The question is at which biaxial strain in the (001) plane the strain normal to the plane of W3Mo (Fm-3m) reaches 0.634 %, within 0.200 %. I answered it with PBEsol calculations in VASP. Runs are possible only at -2, -1, +1 and +2 %.

Starting at +2 % gives -1.468 %.

The value so far is too low. Since a crystal that is stretched in a plane usually gets thinner across it, the next run was +1 %, which gave -0.769 %.

The linear estimate from the last two runs is about -1.0 %. The closest setting available is -1 %, giving 0.772 %.

This meets the target of 0.634 % within the tolerance, and the search stops after three runs.